Among 13 films that contain zinc, we look for one with a surface energy of 0.807 J/m², within 0.030 J/m², calculating each candidate separately with HSE06 in the unnamed plane-wave code. The mean nearest-neighbour distance of each candidate is known from earlier calculations and is listed below.

```
candidate           crystal structure    film  mean nearest-neighbour distance (Å)
Zn2GaNO2(100)                  Cmc2_1   9.6 Å                                 1.91
Zn2Cd2SeS3(11-20)                 R3m  10.0 Å                                 2.40
MgZn2N2(10-11)                  P-3m1   5.1 Å                                 2.07
TaZn2N3(100)                   Cmc2_1  14.6 Å                                 1.94
Mg2Zn3TeSe4(11-20)                R3m   8.2 Å                                 2.47
ZnAlPS(11-20)                     R3m   5.7 Å                                 2.29
ZnSe(11-20)                       R3m   8.0 Å                                 2.41
ZnAl4As4Se(11-20)                 R3m   4.0 Å                                 2.38
HgZnTe2(110)                    I-42d  11.1 Å                                 2.67
ZnMoO4(001)                      P2/c   9.7 Å                                 1.78
ZnBeTe2(110)                    I-42d   8.3 Å                                 2.45
MgZnTe2(110)                    I-42d  20.0 Å                                 2.68
Zn2GeSnAs4(100)                   I-4  11.5 Å                                 2.45
```

Within films that contain zinc, those with a larger mean nearest-neighbour distance have mostly shown a lower surface energy in earlier results, and this guides the search. Calculating ZnBeTe2(110) first gives a surface energy of 0.339 J/m². Since the value is too low, we turn to TaZn2N3(100), with a smaller mean nearest-neighbour distance of 1.94 Å. The result is 0.997 J/m². A linear estimate based on the last two results points to a mean nearest-neighbour distance of about 2.09 Å, and MgZn2N2(10-11), the nearest remaining candidate at 2.07 Å, yields 1.015 J/m². For MgZn2N2(10-11), the result moved away from the target. This shows that the mean nearest-neighbour distance is not the whole story. The search goes on from here. To bring the value down, the search moves to a larger mean nearest-neighbour distance. With 2.29 Å, ZnAlPS(11-20) is chosen, and it gives 0.780 J/m². The result is close enough to 0.807 J/m², so this crystal is the one the search was looking for.